Worked exercise: searching crystals that contain hydrogen for a given band gap

Our target is a band gap of 2.900 eV, with a tolerance of 0.200 eV. The candidates are 8 crystals that contain hydrogen. We compute their band gaps one by one with PBE+D3(BJ) in CP2K 2026.2. We already know the volume per atom for every candidate from earlier calculations. They are collected in the following table.

```
candidate           volume per atom (Å³)
SrGaSnH (P3m1)                    21.755
KH (rock salt)                    21.711
AlHO2 (Cmc2_1)                     7.953
AlHO2 (Pmn2_1)                     7.075
Ba8As4H2O (I4/mmm)                31.282
Ca5Ge3H (I4/mcm)                  23.800
MgH2O2 (P-3m1)                     8.121
CsKH2F4 (I422)                    16.889
```

Among crystals that contain hydrogen, a larger volume per atom mostly goes with a smaller band gap. This is known from earlier results. It helps us choose the next candidate.

1. We start with KH. The calculation gives 3.463 eV.
2. Too high. Next comes Ca5Ge3H, with a larger volume per atom of 23.800 Å³. It yields 0.000 eV.
3. We draw a straight line through the last two results. It reaches the target near a volume per atom of 22.051 Å³. The closest candidate left is SrGaSnH (21.755 Å³), which gives 0.420 eV.

Consider the range that the search rule and the earlier results allow. The wanted volume per atom lies between 21.711 Å³ and 21.755 Å³. We check the untried candidates against this range. None of them falls inside it. The best result remains 3.463 eV, obtained for KH.